This section describes a search for the thickness of a film with (10-10) faces at which the calculated electron affinity of BN (wurtzite) equals 2.708 eV within 0.002 eV. All runs used PBEsol as implemented in Quantum ESPRESSO 7.5. Runs are available at 6.6, 8.8, 11 and 13.2 Å and at no other settings.

The first run, at 6.6 Å, gives 1.318 eV.

Since the first run was made at an extreme setting and the value obtained was too low, the remaining settings all lie on one side. Of these, 11 Å is the next, and it gives 2.707 eV.

This lies within the tolerance, and the search ends here.